At what strain along [100] under uniaxial stress does the mean nearest-neighbour distance of ZnCd3S4 (Cm) reach 2.464 Å, within 0.001 Å? To be settled by optB88-vdW calculations in SIESTA. We are restricted to -2.4, -1.2, 0, +1.2 and +2.4 %. Any other setting cannot be run.

At +2.4 % the result is 2.477 Å. The result is too high, and stretching a crystal usually moves its atoms apart. Moved to +1.2 % accordingly, which gives 2.473 Å.

A straight line through the last two runs reaches the target at about −1.5 %. Nearest available setting is −1.2 %, which gives 2.466 Å. From a linear estimate the target lies at about −1.9 %. The run at −2.4 %, as near as is available, gives 2.464 Å. Inside the tolerance, so search finished. Total: four runs.